### The strain along [0001] under uniaxial stress required for a chosen uniaxial stress in ZnHgS2 (P3m1)

Our task is to locate the strain along [0001] under uniaxial stress that brings the uniaxial stress of ZnHgS2 (P3m1) to 1.44 GPa, within 0.10 GPa, by means of PBE calculations in VASP. The admissible settings for a run are -1.6, -0.8, +0.8 and +1.6 %. No other values can be treated.

The first run, at -1.6 %, gives -1.43 GPa.

As the value found so far is too low and more stretching needs more tensile stress, the search continues with +0.8 %. The result at this setting is 0.73 GPa.

Drawing a straight line through the two most recent points, we expect the target at roughly +1.59 %. The closest setting we can use is +1.6 %. It gives 1.46 GPa.

The result therefore meets the target within the tolerance. In total, three runs were needed.